I looked for a crystal among 12 crystals of space group I-4m2 with an effective hole mass of 0.60 mₑ within 0.09 mₑ, calculating one candidate at a time with LDA in CP2K.

The band gap for each candidate, from earlier calculations:

| candidate | band gap (eV) |
|---|---|
| Si2C3 | 1.1 |
| AlIn6P7 | 0.8 |
| YScP2O8 | 4.4 |
| Al2TlP3 | 1.1 |
| Ga3As2P | 0.8 |
| Sc2AlN3 | 1.9 |
| AlGa2In2P5 | 1.1 |
| AlGa2Sb3 | 0.5 |
| Zn5TeS4 | 1.0 |
| Ga2InP3 | 1.1 |
| Ga2CuPS2 | 0.4 |
| AlGa2As3 | 0.9 |

Earlier results for crystals of space group I-4m2 show that those with a larger band gap mostly have a larger effective hole mass. I used this to choose the candidates. I started with AlGa2Sb3. Its effective hole mass comes out as 0.08 mₑ. That is too low, so the next candidate has a larger band gap: Zn5TeS4, at 1.0 eV. It gives 0.45 mₑ. Below the target. Si2C3 has a larger band gap, 1.1 eV, and gives 0.60 mₑ. This is the crystal I was looking for, so the search ends here.